The question is at what pressure the lattice parameter c of CuAgSn (I4mm) reaches 8.31 Å, to within 0.01 Å. It is answered by calculations with r2SCAN in GPAW 26.7.0. Runs can only be done at 0, 4, 8 and 16 GPa. Nothing in between is available.

The first run, at 0 GPa, gives 8.39 Å.

Current result too high. Physically, pressure usually shortens the lattice parameters. That points towards 8 GPa, which returns 8.31 Å.

This meets the target of 8.31 Å to within the tolerance, and the search ends.